We want to find the pressure at which Cd2PbTe2Se (Imm2) has a minimum direct gap of 1.790 eV, give or take 0.009 eV. To get there we run HSE06@PBE calculations in GPAW. The crystal structures were relaxed beforehand with r2SCAN, and these calculations start from those structures. The list of possible settings is short: 0, 2, 4 and 6 GPa. Nothing outside that list can be run.

Starting at 0 GPa, we get 1.613 eV. Since the first run sat at one end of the range and its value was already too low, there is only one direction left to go. So we move to 4 GPa, which gives 1.722 eV.

A straight line through the last two runs reaches the target at about 6.5 GPa. The nearest setting we can use is 6 GPa, and it gives 1.794 eV. That falls within the tolerance, so we are done.